The aim is to find the share of S replaced by Se that gives ZnS (wurtzite) an electronic permittivity of 6.6, to within 0.1. We run calculations with PBEsol in the unnamed code to find it. The runs are limited to 0, 16.7, 50 and 83.3 %.

At 0 %, the first run gives 6.0. The search started at one end of the range, and the result was too low. That leaves only the settings on one side. I chose 50 % for the next run. The result was 6.6. This is within the tolerance of the target, so the search ends.